Among 14 crystals of space group P4/mmm, the aim is to find one with a volume per atom of 15.70 Å³, within 0.80 Å³, calculating one candidate at a time with PBE in VASP 6.6.1. The mean atomic mass is already known for every candidate and is listed below.

| candidate | mean atomic mass (u) |
|---|---|
| B2Se | 33.5 |
| YNbN2 | 52.5 |
| Ta5W | 181.4 |
| ScZr4O | 71.0 |
| CdTe | 120.0 |
| WSiGe4 | 83.7 |
| TaSe2F | 89.5 |
| Ti4C3 | 32.5 |
| PdB | 58.6 |
| Sr3Os | 113.3 |
| SrTiC | 49.2 |
| TaAl5Au | 73.3 |
| SrMg6Mo | 41.2 |
| Sr4HfO | 90.8 |

The choice of the next candidate draws on earlier results for crystals of space group P4/mmm: there, a higher mean atomic mass mostly accompanies a larger volume per atom.

For ScZr4O, the first candidate, the volume per atom comes out as 19.41 Å³. The result is too high, so the next candidate should have a lower mean atomic mass: SrTiC, at 49.2 u, which gives 17.95 Å³. To bring the value down, the next candidate is B2Se, whose mean atomic mass is lower at 33.5 u. The result is 15.11 Å³. This crystal is therefore the one that was sought.